SevenNet-l3i5 calculations in SevenNet 0.13.0 are run one candidate at a time to find which of 9 crystals that contain vanadium has a transverse speed of sound of 3.243 km/s, within 0.040 km/s. The table below lists the mean nearest-neighbour distance of each candidate, taken from earlier calculations.

| candidate | structure | mean nearest-neighbour distance (Å) |
|---|---|---|
| HfVCN | P4/mmm | 2.1585 |
| Ta3VCN3 | P3m1 | 2.1833 |
| V6AlIn | Pm-3 | 2.4071 |
| VMn2 | P6_3/mmc | 2.3563 |
| ZrV3Si2Ge2 | Pm | 2.4843 |
| Hf3VO8 | C2/m | 2.0202 |
| TiVC2 | Fd-3m | 2.1124 |
| Hf2TiVO8 | P-1 | 1.9824 |
| Hf4V2C3N3 | Pm | 2.1516 |

Among crystals that contain vanadium, a larger mean nearest-neighbour distance has mostly gone with a lower transverse speed of sound in earlier results. The search uses this as a guide.

The search begins with HfVCN, which gives 3.982 km/s. VMn2 follows, as its mean nearest-neighbour distance of 2.3563 Å is larger and the last result was too high. The result is 3.245 km/s. That value lies within the tolerance, and the search among crystals ends here after two runs.